### Identifying crystals of four elements with a target bulk modulus

From a pool of 9 crystals of four elements, one candidate at a time is calculated with PET-MAD-S 1.6 in UPET 0.3.1, with the goal of finding a bulk modulus of 114 GPa to within 9 GPa. For each candidate, the mean nearest-neighbour distance is already available from earlier calculations and is reported below.

| candidate | mean nearest-neighbour distance (Å) |
|---|---|
| Ba4P2ClF (C2/m) | 3.170 |
| ZrHfSi2C4 (Cm) | 1.954 |
| ScAlIn4N6 (P3m1) | 2.075 |
| InAuPdPt (Pmm2) | 2.826 |
| Al3GaSb3As (R3m) | 2.569 |
| TaMo2CN2 (P-6m2) | 2.200 |
| MgCdHg2Te4 (Pmm2) | 2.818 |
| NbMoCN (P6_3mc) | 2.189 |
| Y3GaCdS7 (P6_3) | 2.512 |

For crystals of four elements, earlier data suggest that the bulk modulus is mostly lower where the mean nearest-neighbour distance is larger, which is used to direct the search.

For the first candidate, Al3GaSb3As, the calculated bulk modulus is 54 GPa.

The result is below the target, so TaMo2CN2, with a smaller mean nearest-neighbour distance of 2.200 Å, is calculated next and gives 286 GPa.

A straight line through the last two results places the target at a mean nearest-neighbour distance of about 2.474 Å. Of the remaining candidates, Y3GaCdS7 (2.512 Å) comes closest and gives 57 GPa.

On the basis of the results obtained and the rule guiding the search, the sought crystal is expected to have a mean nearest-neighbour distance between 2.200 Å and 2.512 Å. None of the remaining untested candidates falls within this interval, and the search therefore ends without a match after three runs. The closest result was obtained for Y3GaCdS7, at 57 GPa.